This part of the report searches for the isotropic strain that gives Be (hcp) a volume per atom of 7.73 Å³, within 0.03 Å³, based on calculations with PBEsol in the unnamed code. Only the settings -3, -1.5, -0.5 and 0 % were available for the runs.

I started with a run at -1.5 %, which gives 7.49 Å³.

Physics gives a clear hint here: a stretched lattice has more volume per atom. With the value too low, the next setting to try was -0.5 %, and it produced 7.72 Å³. This meets the target of 7.73 Å³ within the tolerance, which brought the search to an end.